# Adjusting biaxial strain in the (001) plane to reach a chosen mean nearest-neighbour distance in TiCoSb (half-Heusler)

This search varies the biaxial strain in the (001) plane for TiCoSb (half-Heusler). The target mean nearest-neighbour distance is 2.519 Å, within 0.002 Å. Each run is a calculation with PBEsol in VASP 6.6.1. The available settings are -1.2, 0, +1.2 and +2.4 %. No other setting can be run.

The search starts at +2.4 %. The result is 2.548 Å. The value is too high. We know that stretching a crystal usually moves its atoms apart. So we move to +1.2 %. The result is 2.533 Å. A linear estimate from the last two runs gives about +0.1 %. The run is made at 0 %, the nearest setting. Result: 2.519 Å. This is within the tolerance. The search ends.

Each run described above appears in the table, in the order in which it was made.

```
strain (%)  mean nearest-neighbour distance (Å)
2.4                                       2.548
1.2                                       2.533
0                                         2.519
```